Among 13 crystals of two elements, I look for one with a band gap of 0.732 eV, within 0.060 eV, calculating one candidate at a time with PBE+rVV10L in VASP. I relaxed the crystal structures beforehand with PBE+D3(BJ), a different method from the one behind these values. For each candidate, the mean atomic mass is already known. The table gives it.

\begin{tabular}{lrr}
\hline
candidate & structure & mean atomic mass (u) \\
\hline
NbSe2 & CdI2 type & 83.6 \\
GaS & P6\_3/mmc & 50.9 \\
PbO & Pbcm & 111.6 \\
TiSe2 & CdI2 type & 68.6 \\
InTe & R3m & 121.2 \\
ZrTe2 & CdI2 type & 115.5 \\
GeP & C2/m & 51.8 \\
Sb2S3 & C2/m & 67.9 \\
WTe2 & Pmn2\_1 & 146.3 \\
As2S3 & C2/m & 49.2 \\
MoTe2 & P2\_1/m & 117.0 \\
VCl2 & C2/m & 40.6 \\
GaTe & P-6m2 & 98.7 \\
\hline
\end{tabular}

For crystals of two elements, earlier results show the band gap mostly falling as the mean atomic mass rises. I use this to pick the next candidate. The first candidate is GaS, with a band gap of 1.502 eV. Since the result lies above the target, I pick NbSe2, whose mean atomic mass is higher at 83.6 u. It gives 0.000 eV. Going by a straight line through the last two results, the target lies near a mean atomic mass of 67.7 u. The closest remaining candidate is Sb2S3, at 67.9 u, which gives 0.754 eV. This lies within the tolerance, so the search ends with this crystal after three runs.